Calculations with PET-OMAD-S in UPET are carried out on 12 sheets that contain nitrogen, one at a time, to find one with an in-plane Young's modulus of 64.37 N/m, within 5.00 N/m. Values of the mean nearest-neighbour distance from earlier calculations are available for each candidate and are shown in the table below.

```json
[
  {"candidate": "Pb2BrN", "mean nearest-neighbour distance (Å)": 2.448},
  {"candidate": "Sn2BrN", "mean nearest-neighbour distance (Å)": 2.370},
  {"candidate": "AlBN2", "mean nearest-neighbour distance (Å)": 1.535},
  {"candidate": "Al3P2N", "mean nearest-neighbour distance (Å)": 1.960},
  {"candidate": "Ge2BrN", "mean nearest-neighbour distance (Å)": 2.165},
  {"candidate": "Al3BN4", "mean nearest-neighbour distance (Å)": 1.621},
  {"candidate": "HfIN", "mean nearest-neighbour distance (Å)": 2.430},
  {"candidate": "BN", "mean nearest-neighbour distance (Å)": 1.445},
  {"candidate": "HfBrN", "mean nearest-neighbour distance (Å)": 2.360},
  {"candidate": "AlB3N4", "mean nearest-neighbour distance (Å)": 1.496},
  {"candidate": "AlN", "mean nearest-neighbour distance (Å)": 1.801},
  {"candidate": "B3P2N", "mean nearest-neighbour distance (Å)": 1.592}
]
```

Among sheets that contain nitrogen, a larger mean nearest-neighbour distance has mostly been found together with a lower in-plane Young's modulus in earlier results, and the search is directed accordingly.

Starting with Al3BN4, the result obtained is 130.60 N/m. Since the result exceeds the target, the next candidate should have a larger mean nearest-neighbour distance. Al3P2N, at 1.960 Å, is selected and yields 66.00 N/m. This is the crystal that was sought, and the search concludes here.